**Finding a crystal with a given band gap among sheets that contain chlorine**

We have 14 sheets that contain chlorine. We want one with a band gap of 4.2 eV, give or take 0.2 eV. Each candidate is calculated separately with PBE in SIESTA 5.4.2.

Before we start, let us look at what is known. Earlier calculations provide the mean nearest-neighbour distance of each candidate. The table lists them.

```
candidate,mean nearest-neighbour distance (Å)
NiSnCl2O2,2.22
ZnNiPCl,2.29
FeClO,2.12
MgCl2,2.54
Co2ICl3,2.49
MgMnCl4,2.55
CaZnCl4,2.56
VCl3,2.39
NiBrCl,2.46
YCl3,2.66
MnCl2,2.56
Cu2Te4BrCl,2.50
ZnCl2,2.51
ZnCdCl4,2.55
```

We can use earlier results for sheets that contain chlorine. In these, a larger mean nearest-neighbour distance usually comes with a larger band gap. So the mean nearest-neighbour distance helps us choose.

We start with Cu2Te4BrCl. The calculation gives 0.8 eV. This falls short of the target. Next we look for a larger mean nearest-neighbour distance. We take YCl3, whose mean nearest-neighbour distance is 2.66 Å. It yields 5.0 eV. The value lies above the target. The next candidate should have a smaller mean nearest-neighbour distance. CaZnCl4 has 2.56 Å, and it gives 4.3 eV. This crystal is the one we wanted. The search ends after three runs.